Which biaxial strain in the (110) plane gives AgGaS2 (I-42d) a density of 4.820 g/cm³ within 0.020 g/cm³? Runs with PBEsol in the unnamed code answer this. Only the settings -3, -1.5, 0, +1.5 and +3 % are available for runs.

Starting at 0 %, the result is 4.788 g/cm³. As stretching a crystal usually lowers its density, a value that is too low points to -3 %. That run gives 4.943 g/cm³.

The target lies between the results at -3 % and 0 %, so next -1.5 %: 4.866 g/cm³. Search ended without a match. Results for the adjacent settings -1.5 % and 0 % enclose 4.820 g/cm³ but are outside tolerance. 0 % comes closest with 4.788 g/cm³, and a straight line between the two crosses the target near -0.6 %.